The search looks among 14 crystals that contain indium for one with a maximum zone-centre phonon frequency without LO shift of 140 cm⁻¹, within 30 cm⁻¹. Candidates are calculated one by one with PET-OMAD-S in UPET. Earlier calculations give the mean nearest-neighbour distance for every candidate, as listed below.

```
candidate           mean nearest-neighbour distance (Å)
InTlSe2 (I4/mcm)                                  2.869
YGa4InN6 (Cm)                                     1.983
InBC (P6_3/mmc)                                   2.026
Al2InSb2As (Imm2)                                 2.608
YInN2 (R-3m)                                      2.373
In4PN3 (P-43m)                                    2.233
HfInPd2 (Heusler)                                 2.817
In4SbAs2P (R3m)                                   2.628
Y2InPdPb4 (P4/mmm)                                3.192
InMo3Se3 (P6_3/m)                                 2.696
AlGa2InAs4 (P-42m)                                2.486
InB3As2N2 (P3m1)                                  1.783
Al2InBiAs2 (P3m1)                                 2.559
AlInAsP (Pmm2)                                    2.450
```

Earlier results for crystals that contain indium show that those with a larger mean nearest-neighbour distance mostly have a lower maximum zone-centre phonon frequency without LO shift. This trend guided the choice of candidates.

First, Al2InBiAs2 is calculated: 336 cm⁻¹.

Since the value is above the target, InTlSe2 is chosen for its larger mean nearest-neighbour distance of 2.869 Å. Its result is 227 cm⁻¹.

By a straight line through the two latest results, the target lies near a mean nearest-neighbour distance of 3.116 Å. The nearest remaining candidate is Y2InPdPb4, with 3.192 Å, which gives 158 cm⁻¹.

This crystal meets the target of 140 cm⁻¹, so the search stops here.